**Ti3Nb2VN6 (Amm2): search over biaxial strain in the (001) plane for a target mean nearest-neighbour distance**

The question was at which biaxial strain in the (001) plane the mean nearest-neighbour distance of Ti3Nb2VN6 (Amm2) came to 2.1347 Å, within 0.0009 Å. This was answered by PBE calculations in VASP. We could run the calculations at -1.5, 0, +1.5 and +3 %, and at no other settings.

The first run, at −1.5 %, gave 2.1117 Å. Since the value was too low and stretching a crystal usually moves its atoms apart, the setting was moved to +1.5 %. That run gave 2.1352 Å. This result was close enough to the target of 2.1347 Å, within the tolerance, and the search was finished. For exactly 2.1347 Å, interpolation between the runs gave a setting of about +1.44 %.